## Finding the biaxial strain in the (001) plane that gives SiO2 (C2) a set in-plane stress

The task: find the biaxial strain in the (001) plane that gives SiO2 (C2) an in-plane stress of -1.31 GPa, within 0.20 GPa. We calculate with PET-OMat-S+D3(BJ) in UPET 0.3.1. Our data set gives results at -1.5, -0.75, +0.75 and +1.5 % only.

The search starts at -0.75 %, with a result of -0.81 GPa. Physics points the way here: more stretching needs more tensile stress. With the value too high, we pick -1.5 %. The result is -1.40 GPa. This meets the target of -1.31 GPa. The search ends.